### Searching crystals that contain carbon for a chosen mean nearest-neighbour distance

Here is our question. Which of 15 crystals that contain carbon has a mean nearest-neighbour distance of 2.25 Å, within 0.04 Å? We calculate the mean nearest-neighbour distance for one candidate at a time, using MACE-MPA-0 in MACE. Before starting, look at the mean atomic mass. The table gives it for all candidates.

| candidate | mean atomic mass (u) |
|---|---|
| Si4Ge3Sn3PbC5 (Pm) | 59.60 |
| GePb6C5 (P31m) | 114.66 |
| TiSi3C4 (P-4m2) | 22.52 |
| Zr4SeC2S (P-6m2) | 62.49 |
| Zr4AlC3 (P6_3/mmc) | 53.49 |
| BaMgC2O6 (R-3m) | 28.17 |
| ZrC (NiAs type) | 51.62 |
| Ti2SnC (P6_3/mmc) | 56.61 |
| ZrVCN (P4/mmm) | 42.05 |
| TiCrC (P3m1) | 37.29 |
| SiCO4 (P4/nbm) | 17.35 |
| Ca3NbAs2C (P-6m2) | 53.57 |
| CuHgC2O6 (R-3) | 38.42 |
| CrW2MoC4 (Pmm2) | 70.46 |
| Zr2Ta3C5 (C2/m) | 78.54 |

The mean atomic mass is a good guide here. For crystals that contain carbon, earlier results show that a higher mean atomic mass mostly means a larger mean nearest-neighbour distance. We choose candidates with this in mind.

The first candidate is BaMgC2O6. Its mean nearest-neighbour distance comes out as 1.55 Å.

The value lies below the target. The next candidate should have a higher mean atomic mass. CrW2MoC4 has 70.46 u, and it gives 2.14 Å.

By a straight line through the last two points, the target lies near 78.34 u in mean atomic mass. Zr2Ta3C5 (78.54 u) is nearest and gives 2.25 Å.

This crystal fits. The search is over.